# Biaxial strain in the (001) plane as a control on the density of CdHg5S6 (Pm)

The task: find the biaxial strain in the (001) plane at which CdHg5S6 (Pm) has a density of 6.947 g/cm³, within 0.009 g/cm³. We calculate with PBE in the unnamed plane-wave code. We restrict the search to -2.25, -1.5, -0.75 and 0 %, since these are the only settings at which a run is possible.

We begin at −0.75 %, which gives 6.826 g/cm³.

The value so far is too low. Since stretching a crystal usually lowers its density, we move to −2.25 %, which gives 6.946 g/cm³.

This result meets the target within the tolerance, and the search ends.